The aim of this numerical experiment is to find the pressure at which the lattice parameter a of Ta2O5 (Pmm2) reaches 3.84 Å, within 0.01 Å, using PET-OMat-S calculations in UPET. Within the present set of calculations, the setting can take only the values 0, 5, 10 and 20 GPa, and values in between are not accessible.

The search opens with a run at 0 GPa, which gives 3.87 Å.

As the current result is too high and pressure usually shortens the lattice parameters, the search continues on the side this indicates, with 10 GPa. That run gives 3.81 Å.

A straight line through the last two runs reaches the target at about 5.0 GPa. The nearest available setting is 5 GPa, and there the calculation gives 3.84 Å.

With this value inside the tolerance, the search is complete after three runs.